# Cd4TeSe2S (P3m1): solving for the biaxial strain in the (0001) plane that yields a given in-plane stress

Goal of this workflow: an in-plane stress of -1.1 GPa (within 0.2 GPa) for Cd4TeSe2S (P3m1), reached by adjusting the biaxial strain in the (0001) plane. Each run is a PBEsol calculation in VASP. Only the following settings are available for runs: -3, -1.5, +1.5 and +3 %.

Running at +3 % first, we obtain 2.2 GPa. We know that more stretching needs more tensile stress. With the current value too high, the workflow steps to +1.5 % and obtains 1.1 GPa. A straight line through the last two runs reaches the target at about -1.5 %. The nearest available setting is -1.5 %, which gives -1.2 GPa. Since the value is within the tolerance, the workflow stops at this point.